ZrSnSe4 (single layer): finding the right share of Se replaced by S for a target formation energy

So for ZrSnSe4 (single layer), we're looking for the share of Se replaced by S where the formation energy comes out at -0.8302 eV/atom, within 0.0100 eV/atom. The runs are LDA, done in VASP. The choices are 0, 25, 50, 75 and 100 %. Those are the only settings we can run.

Let's begin at 0 %. We get -0.7205 eV/atom. The first run used the extreme setting. Its value came out too high. That leaves one direction. We try 25 % and get -0.7814 eV/atom. The straight line through the last two results reaches the target near 45 %. So next is 50 %, the closest we have. That gives -0.8314 eV/atom. That is inside the tolerance. We end the search after three runs.